### Finding the strain along [11-20] under uniaxial stress that gives NbMoS4 (P-6m2) the wanted transverse strain

For NbMoS4 (P-6m2), I look for the strain along [11-20] under uniaxial stress that brings the transverse strain to 0.19 %, with a tolerance of 0.02 %. Each run is a GFN1-xTB calculation in tblite 0.8.0. The settings at which I am able to carry out runs are -1, -0.5, +0.5 and +1 %.

A run at +0.5 % comes first, and it yields −0.10 %. My result is too low at this point. Since a crystal that is stretched in one direction usually shrinks across it, the next setting should be −0.5 %. It gives 0.09 %. A straight line through the last two runs reaches the target at about −1.03 %. The nearest setting available is −1 %, which gives 0.18 %. With this I have reached 0.19 % within the tolerance, after three runs in all.